# Crystals of four elements: identification of a crystal with a target Young's modulus

Which of 10 crystals of four elements has a Young's modulus of 264 GPa within 8 GPa? Candidates are calculated one after the other with HSE06 in VASP 6.6.1. Values of formation energy for each candidate, from earlier calculations, are listed below.

| candidate | structure | formation energy (eV/atom) |
|---|---|---|
| SrMg2AsP | P3m1 | -1.09 |
| Ga2CdSiAs4 | I-42m | -0.33 |
| Al2GaAg3S6 | P31m | -0.70 |
| Mg2AlGa3O8 | R-3m | -2.48 |
| Cd2Si2SbAs3 | C2 | -0.14 |
| Sr2TiSnO6 | Fm-3m | -2.80 |
| Sr2NbAlO6 | Fm-3m | -3.15 |
| Hf2SiGeO8 | I-4m2 | -3.07 |
| Ca2NbAlO6 | Fm-3m | -3.11 |
| In2CdSiAs4 | I-42m | -0.29 |

Among crystals of four elements, a higher formation energy has mostly been found together with a lower Young's modulus in earlier results. This trend is used to select candidates.

Hf2SiGeO8 is calculated first and gives 278 GPa. Since the value is above the target, Sr2TiSnO6 is chosen next for its higher formation energy of -2.80 eV/atom. It yields 268 GPa. This is the required crystal. The search is complete after two runs.